### Locating the share of Pt replaced by Ni at which TiPtGe (half-Heusler) reaches a set longitudinal speed of sound

Target: a longitudinal speed of sound of 5.921 km/s for TiPtGe (half-Heusler), give or take 0.070 km/s. The setting to find is the share of Pt replaced by Ni. Calculations are done with PBEsol in VASP. The available settings are 0, 25, 50, 75 and 100 %. There are no runs at any other setting.

Starting point: 100 %, which gives 6.443 km/s. We started at one end of the settings and landed too high. So the search continues on the only side left, with 50 %, giving 5.539 km/s.

A linear estimate from the last two runs gives about 71 %. The closest available setting is 75 %, and it gives 5.904 km/s. That meets the target of 5.921 km/s within the tolerance, which ends the search.